I looked for the biaxial strain in the (001) plane at which the effective electron mass of Sc2Si2O7 (C2/m) hits 2.080 mₑ (tolerance 0.006 mₑ), using PBE in Quantum ESPRESSO. Runs are only available at 0, +1, +2 and +3 %.

I started at 0 % and got 2.066 mₑ. Since the starting run used an extreme setting and fell short, everything left lies on one side of it. +2 % is next and gives 2.139 mₑ. The target lies between the results at 0 % and +2 %, so next is +1 %: 2.096 mₑ. 0 % and +1 % sit next to each other and their results straddle 2.080 mₑ, but both fall outside the tolerance. The nearer one is 0 %, at 2.066 mₑ. A linear estimate between them gives roughly +0.5 %.